This search goes through 12 crystals that contain chlorine to find one with a volume per atom of 14.736 Å³, within 0.500 Å³. Candidates are calculated one by one with r2SCAN+rVV10, using VASP.

The mean atomic mass is known for all candidates and is given below.

| candidate | mean atomic mass (u) |
|---|---|
| Re2Se4Cl5 (P1) | 79 |
| Re2Cl5O4 (P1) | 56 |
| AlClO (Pmmn) | 26 |
| TiAsCl (P3m1) | 53 |
| FeCl2 (R-3m) | 42 |
| TlCl (Cmcm) | 120 |
| YTeCl (P6_3mc) | 84 |
| NaCuCl2 (R-3m) | 39 |
| ScInAsCl (R3m) | 68 |
| AlPd3Bi2Cl2 (I-4m2) | 104 |
| Hg3Bi2S2Cl8 (C2/m) | 91 |
| MoCl (R-3m) | 66 |

Among crystals that contain chlorine, a higher mean atomic mass mostly goes with a larger volume per atom, as earlier results show. We use this to choose among the candidates.

Starting with Re2Se4Cl5, we obtain 27.204 Å³. To lower the result, we choose a lower mean atomic mass. The candidate AlClO (26 u) gives 14.632 Å³. The value is within the tolerance. This crystal is therefore the one sought, and the search ends after two runs.